## Target band gap: candidates from crystals of space group Cm

The question is which of 14 crystals of space group Cm has a band gap of 1.51 eV, to within 0.10 eV. The band gap is calculated for one candidate at a time with RPBE in GPAW. Before these calculations, all structures were relaxed with PBE.

Below, for each candidate, is its mean atomic mass, which is known beforehand.

| candidate | mean atomic mass (u) |
|---|---|
| Hf2Ta3CrC6 | 85.32 |
| YScAlInN4 | 41.46 |
| ScGaO3 | 32.54 |
| Al2GaAsP2 | 43.43 |
| Hf2Ta3WC6 | 96.31 |
| Mg2Zn2H5F3 | 20.12 |
| SiGe2Sn | 73.01 |
| Cd2TeS | 96.12 |
| Cd4Se3S | 89.83 |
| Hf2Ta3MoC6 | 88.99 |
| Al5GaAs4P2 | 47.19 |
| AlIn3O6 | 46.74 |
| AlGa3O6 | 33.21 |
| Al3InO6 | 29.18 |

Previous results suggest that, for crystals of space group Cm, the band gap is mostly smaller where the mean atomic mass is higher. Candidates are picked with this in mind.

First up is Hf2Ta3MoC6, which gives 0.00 eV.

Since that is too low, Al5GaAs4P2 is run next for its lower mean atomic mass (47.19 u). It gives 1.53 eV.

That matches the target of 1.51 eV. Search closed after two runs.